**Crystals of the Cu3Au type that contain aluminium: locating a target elastic constant C11**

We seek, among 8 crystals of the Cu3Au type that contain aluminium, a crystal whose elastic constant C11 is 113.7 GPa to within 1.0 GPa. Each candidate is calculated in turn using PET-OMAD-S in UPET 0.3.1.

The table lists the formation energy of every candidate, taken from earlier calculations.

```
candidate  formation energy (eV/atom)
LiAl3                          -0.084
ZrAl3                          -0.474
Al3Rh                          -0.495
AlAu3                          -0.211
HfAl3                          -0.373
ScAl3                          -0.469
Al3Cu                          -0.034
Al3Ag                           0.027
```

The choice is guided by a trend seen in earlier results for crystals of the Cu3Au type that contain aluminium: a higher formation energy mostly comes with a lower elastic constant C11.

Start with ZrAl3. The result is 154.5 GPa.

This result is too high. A crystal with a higher formation energy is tried next. That is LiAl3, with a formation energy of -0.084 eV/atom. It gives 113.9 GPa.

This is the required crystal. The search took two runs.